This search varies the strain along [010] under uniaxial stress for BaTi2PbO6 (Amm2). The target is a minimum direct gap of 2.66 eV, give or take 0.01 eV. The calculations use PBEsol in Quantum ESPRESSO 7.5. The settings available for runs are 0, +0.8, +1.6 and +2.4 %, and no others.

A run at 0 % comes first. It gives 2.47 eV.

The first run sat at the edge of the available settings. Its value came out too low. All remaining candidates lie on one side, and +1.6 % is next. It yields 2.59 eV.

By a linear estimate, the target lies at about +2.53 %. The next run is at +2.4 %, the nearest available setting. It yields 2.66 eV.

The tolerance is met, so the search ends. It took three runs in total.